Target: a volume per atom of 39.845 Å³ for CsSnIBrCl (P4/mmm), within 0.080 Å³. The strain along [100] under uniaxial stress is varied. Runs use PET-OMAD-S in UPET. Runs are available only at -2.4, -1.2, 0, +1.2 and +2.4 %.

At 0 %, the first run gives 39.057 Å³. The value so far is too low. Since stretching a crystal usually gives it more volume, the next setting is +2.4 %. It gives 39.817 Å³. That is close enough to 39.845 Å³. Search done after two runs.